Here's the question. We have 11 films with (110) faces that contain selenium. Which one has an ionisation energy of 7.0 eV, within 0.1 eV? We calculate the ionisation energy with HSE06@PBE in GPAW 26.7.0, one candidate at a time. The structures weren't relaxed with the same method. That was done beforehand with r2SCAN. We already know the band gap of each candidate from earlier calculations. Here they are.

\begin{tabular}{lrrr}
\hline
candidate & crystal structure & film & band gap (eV) \\
\hline
GaAgSe2(110) & I-42d & 6.3 Å & 2.45 \\
Cd3TeSe2(110) & Cmc2\_1 & 4.3 Å & 2.92 \\
Pb2SeS(110) & P4/mmm & 9.0 Å & 1.25 \\
Sr2SeS(110) & P4/mmm & 15.5 Å & 3.39 \\
PbSe(110) & rock salt & 8.6 Å & 1.68 \\
Pb7SeS6(110) & C2/m & 8.3 Å & 1.77 \\
MgSe(110) & zinc blende & 4.2 Å & 4.05 \\
Cd3SeS2(110) & Cmc2\_1 & 6.3 Å & 2.80 \\
ZnSe(110) & zinc blende & 11.9 Å & 2.68 \\
Cd2TeSe(110) & Pmn2\_1 & 8.0 Å & 1.73 \\
CsYHgSe3(110) & Cmcm & 8.1 Å & 3.08 \\
\hline
\end{tabular}

Here is a useful trend. Among films with (110) faces that contain selenium, when the band gap is larger, the ionisation energy is mostly higher too. Earlier results show this. We follow it.

For CsYHgSe3(110), the ionisation energy is 5.8 eV. That's our starting point. That's below the target. We go for a larger band gap: MgSe(110), with 4.05 eV. Result: 7.1 eV. So this is the crystal we were looking for.